### ZnSe (zinc blende): biaxial strain in the (111) plane required for a target minimum direct gap

The question is at which biaxial strain in the (111) plane the minimum direct gap of ZnSe (zinc blende) reaches 1.031 eV, within 0.010 eV. Calculations with PBE in VASP answer it. No settings other than 0, +1, +2 and +3 % were accessible to the calculations.

At 0 %, the first run yields 1.145 eV.
The first run, at the extreme end of the available settings, gives a value above the target, so only the settings on one side remain. The next is +1 %, which gives 1.037 eV.
This falls within the tolerance, which concludes the search.